# Finding the strain along [001] under uniaxial stress that gives TiVSi2 (Cmmm) a chosen volume per atom

For TiVSi2 (Cmmm), we want the strain along [001] under uniaxial stress that gives a volume per atom of 13.53 Å³ within 0.01 Å³. Calculations with r2SCAN in VASP settle this. The set of possible settings is limited to -1.5, 0, +1.5 and +3 %.

We start at 0 % and obtain 13.59 Å³.
Our value is too high. It is known that stretching a crystal usually gives it more volume. Following that, we try -1.5 % and obtain 13.53 Å³.
The result lies within the tolerance, and the search is done after two runs.